This entry follows a search among 11 crystals that contain lanthanum for a minimum direct gap of 2.961 eV, to within 0.090 eV. Each candidate was calculated in turn with WC in Quantum ESPRESSO. Structures were relaxed with r2SCAN first, and the properties were then calculated on those fixed structures with a different method.

The candidates are listed below together with their mean atomic mass, which was already available.

| candidate | structure | mean atomic mass (u) |
|---|---|---|
| La2Al3BiO9 | P-3m1 | 47 |
| KLaHf2O6 | Fm-3m | 63 |
| CsLaNb2O7 | P4/mmm | 52 |
| NaLiLa2Hf4O12 | P1 | 61 |
| NaLaSi2O6 | P4/mmm | 31 |
| La2ScAlSe6 | P4/mmm | 82 |
| LaYSc2O6 | P4/mmm | 41 |
| CaLa2Se4 | I-42d | 91 |
| LaScO3 | R-3c | 46 |
| LaYIn2O6 | P4/mmm | 55 |
| LaYMgO4 | I4mm | 45 |

The choice is guided by earlier results for crystals that contain lanthanum. In these, crystals with a higher mean atomic mass mostly have a smaller minimum direct gap.

1. The first candidate is CaLa2Se4, whose minimum direct gap comes out at 1.783 eV.
2. That is too low, so a crystal with a lower mean atomic mass comes next: KLaHf2O6, with a mean atomic mass of 63 u. It gives 2.929 eV.

This crystal meets the target of 2.961 eV and is the one we wanted. The search took two runs.